At what pressure does the density of YScAlN3 (C2/m) come to 4.83 g/cm³, within 0.01 g/cm³? Calculations with PBE in VASP 6.6.1 answer this. Results are available solely for 0, 1.5, 3 and 6 GPa.

Initially, at 0 GPa, the value is 4.76 g/cm³.

The value so far is too low. Since pressure raises the density, the next run uses 1.5 GPa, which gives 4.80 g/cm³.

A straight line through the last two runs reaches the target at about 2.6 GPa, and the nearest available setting, 3 GPa, gives 4.84 g/cm³.

This is within the tolerance of the target, and the search ends.